We search for the biaxial strain in the (100) plane at which the minimum direct gap of PtSnS4 (P2/m) reaches 1.88 eV within 0.02 eV, computing each run with G0W0@PBE in VASP. We first relax all structures with PBE+D3(BJ) and then run the calculations on them. We restrict the calculations to the settings -1, -0.5, 0, +0.5 and +1 %, since the setup admits no others.

The first run, at +0.5 %, gives 1.63 eV.

The result falls short of the target. We test 0 % to learn which way the value moves and get 1.72 eV.

From a linear estimate through the last two points, the target lies at about -0.89 %. At the nearest setting, -1 %, we find 1.88 eV.

The value falls within the tolerance. We stop the search.